# Screening crystals of space group Pmmn for a wanted density of states near the Fermi level

The question is which of 9 crystals of space group Pmmn has a density of states near the Fermi level of 0.25 states/eV per atom, within 0.01 states/eV per atom. The density of states near the Fermi level is calculated for one candidate at a time with r2SCAN+rVV10 in VASP. All structures used here come from an earlier relaxation with PBEsol. For each candidate, the known mean atomic mass is given in the following table.

```json
[
  {"candidate": "InAu2Sb", "mean atomic mass (u)": 157.6},
  {"candidate": "OsB2", "mean atomic mass (u)": 70.6},
  {"candidate": "Nb2CN", "mean atomic mass (u)": 53.0},
  {"candidate": "PdSi", "mean atomic mass (u)": 67.3},
  {"candidate": "NbNi3", "mean atomic mass (u)": 67.2},
  {"candidate": "ZrTiN2", "mean atomic mass (u)": 41.8},
  {"candidate": "ZrTiSi2", "mean atomic mass (u)": 48.8},
  {"candidate": "Cu3Sn", "mean atomic mass (u)": 77.3},
  {"candidate": "Ag3Sn", "mean atomic mass (u)": 110.6}
]
```

Among crystals of space group Pmmn, the earlier results show a trend: a higher mean atomic mass mostly comes with a lower density of states near the Fermi level. This tells us where to look.

I started with Nb2CN, whose density of states near the Fermi level comes out as 0.40 states/eV per atom.

This is too high. Going to a higher mean atomic mass leads to Cu3Sn, at 77.3 u, which gives 0.26 states/eV per atom.

This crystal matches the target within tolerance, which ends the search.